The search covers 13 sheets that contain tin and seeks an electron affinity of 2.04 eV, within 0.10 eV. The electron affinity of each candidate is calculated separately with r2SCAN+D3(BJ) in VASP. Before these calculations, all structures were relaxed with PBE+D3(BJ). Earlier calculations provide the band gap for all candidates. These values are collected below.

| candidate | form | band gap (eV) |
|---|---|---|
| MgSn2O3 | 2 layers | 1.3 |
| SnO2 | single layer | 3.2 |
| Na2SnH6O6 | single layer | 4.6 |
| SnSe2 | single layer | 1.0 |
| SnS2 | turned 180°, S over Sn | 1.8 |
| SnPb3I8 | single layer | 2.6 |
| BaSnF4 | 2 layers | 3.8 |
| Mg2SnBr6 | single layer | 3.2 |
| Sn3Se2S4 | single layer | 1.3 |
| SnO | 4 layers | 0.4 |
| SnPbO2 | 2 layers | 1.9 |
| GeSn3Se8 | 2 layers | 0.5 |
| SnSeS | single layer | 1.2 |

For sheets that contain tin, earlier results indicate that the band gap and the electron affinity mostly move in opposite directions: a larger band gap tends to accompany a smaller value of electron affinity. The choice of candidates follows this. First, SnS2 is calculated, giving an electron affinity of 5.28 eV. The result lies above the target. The search therefore moves to Na2SnH6O6, whose band gap is larger at 4.6 eV, and obtains 1.67 eV. From a linear estimate, the target corresponds to a band gap of about 4.3 eV. The search continues with BaSnF4, whose band gap of 3.8 eV is nearest, and obtains 2.08 eV. The crystal therefore meets the requirement, and no further candidate is examined.